For Si2GeSn (P-4m2), the volume per atom depends on the biaxial strain in the (001) plane. The aim is to find the setting that gives 25.127 Å³ within a tolerance of 0.060 Å³, and WC calculations in SIESTA are used for this. Only a limited set of settings is available for the calculations, namely -2, -1, 0, +1 and +2 %.

First, the calculation is carried out at −2 %. The result is 23.954 Å³. It is known that stretching a crystal usually gives it more volume. With the current value too low, the setting is therefore moved to −1 %, and 24.256 Å³ is obtained. From a linear estimate based on the last two results, the target should be reached near +1.9 %. The run is therefore made at +2 %, the closest setting available, and 25.118 Å³ is obtained. The required value, 25.127 Å³, is reproduced within the tolerance, and the search is concluded.